On the choice of biaxial strain in the (100) plane that gives CoNi4Si10 (Immm) a desired density

For CoNi4Si10 (Immm), the aim is to find the biaxial strain in the (100) plane at which the density comes to 5.04 g/cm³ within 0.01 g/cm³. Calculations with r2SCAN, carried out in VASP 6.6.1, settle the matter. At our disposal are runs at the settings -3, -2, -1 and 0 % and at no others, and it is within this set that the answer has to be found.

The search opens with a run at 0 %, which gives 4.98 g/cm³. It is known that stretching a crystal usually lowers its density. With the current value too low, this fixes the side on which the search must continue, and the run with -2 % returned 5.09 g/cm³. Taking the last two results as lying on a straight line gives an estimate of about -1.1 % for the target. The closest setting available is -1 %, where the calculation gives 5.04 g/cm³. That is close enough to 5.04 g/cm³, so no further run is needed.

The runs described above are collected in the following table in the order in which they were carried out.

```
strain (%)	density (g/cm³)
0	4.98
-2	5.09
-1	5.04
```